# Tuning the volume per atom of Na2PtH4 (I4/mmm) by biaxial strain in the (001) plane

We determine the biaxial strain in the (001) plane for which the volume per atom of Na2PtH4 (I4/mmm) comes to 12.60 Å³, within 0.03 Å³, by a sequence of calculations with PBEsol in VASP. At settings other than -1, 0, +1 and +2 %, no runs could be done.

The first run, at +2 %, gives 13.16 Å³. It is known that stretching a crystal usually gives it more volume. With the current value too high, the search therefore moves to +1 %, where the result is 12.97 Å³. A linear estimate from the last two results places the target near -0.9 %. The run is made at -1 %, the closest available setting, and yields 12.60 Å³. Since this value satisfies the tolerance, the search terminates after three runs.